Question: at which biaxial strain in its plane does the mean nearest-neighbour distance of ZnSnTe2 (single layer) reach 2.7191 Å, within 0.0020 Å? Calculations with PBEsol in GPAW answer it. Only the settings -1.5, 0, +1.5 and +3 % are available for runs.

A first run at +1.5 % yields 2.7029 Å. +3 % is chosen next, because the value is too low and stretching a crystal usually moves its atoms apart. It gives 2.7189 Å. That is within the tolerance. The search stops here, after two runs.